Task: find the biaxial strain in the (0001) plane at which the density of HfTiS4 (P-3m1) reaches 4.777 g/cm³, within 0.010 g/cm³. Each run calculates the density with optB88-vdW in CP2K. Only the settings -2, -1, 0, +1 and +2 % are available for runs.

The search starts at 0 % with a result of 4.699 g/cm³.

The value is too low, and stretching a crystal usually lowers its density. The next setting is therefore −1 %, with a result of 4.772 g/cm³. This is within the tolerance, so the search ends.